**Exercise: matching a Young's modulus within a set of crystals that contain indium**

We are given 12 crystals that contain indium and need one with a Young's modulus of 197 GPa, to within 7 GPa. Candidates are calculated one by one using r2SCAN+rVV10 in the unnamed plane-wave code.

From earlier calculations we already have the volume per atom for every candidate:

| candidate | volume per atom (Å³) |
|---|---|
| InBO3 (R-3c) | 10.40 |
| InAgSe2 (I-42d) | 27.60 |
| In4TeSe2S (P3m1) | 30.14 |
| In3As2P (P3m1) | 27.21 |
| ScInO3 (R-3) | 12.12 |
| GaIn3Se3S (P3m1) | 27.42 |
| Al2Ga3InN6 (P31m) | 11.56 |
| AlInCu2O4 (P-3m1) | 11.64 |
| In2S3 (R-3c) | 22.06 |
| InGe2BiS5 (P3m1) | 22.57 |
| InGe2SbS5 (P3m1) | 22.14 |
| GaInAs2 (P-4m2) | 25.22 |

Here we rely on earlier results for crystals that contain indium, in which a larger volume per atom mostly goes together with a lower Young's modulus.

For Al2Ga3InN6, the first candidate, the result is 271 GPa. To bring the value down, In2S3 is calculated (volume per atom 22.06 Å³, larger): 76 GPa. As the value falls short of the target, the next candidate should have a smaller volume per atom. This is AlInCu2O4, at 11.64 Å³, which gives 141 GPa. Taken together, the results so far and the rule that guided the search place the wanted crystal at a volume per atom between 11.56 Å³ and 11.64 Å³. None of the untried candidates falls in that interval, so the search ends here without a match. The closest result was that of AlInCu2O4, at 141 GPa.